### Searching over the pressure for a wanted lattice parameter c of Nb2C (CdI2 type)

Our goal is a lattice parameter c of 4.905 Å for Nb2C (CdI2 type), within 0.004 Å, and the setting we can change is the pressure. We find it by running LDA calculations in SIESTA 5.4.2. Before we look for an answer, keep in mind that calculations can only be run at a fixed set of settings, namely 0, 3, 6 and 12 GPa.

Our first calculation is at 0 GPa, and the result is 4.917 Å. The value so far is too high. We know that pressure usually shortens the lattice parameters, so the next setting should lie on the side this points to. We try 6 GPa, which gives 4.878 Å. A straight line through the last two runs reaches the target at about 1.8 GPa. The nearest setting available is 3 GPa, and it gives 4.896 Å. Here no available setting gives the target. The neighbouring settings 0 GPa and 3 GPa give results on either side of 4.905 Å, yet both fall outside the tolerance. The nearest result comes from 3 GPa, which gives 4.896 Å. If we draw a straight line between the two results, it meets the target at about 1.7 GPa.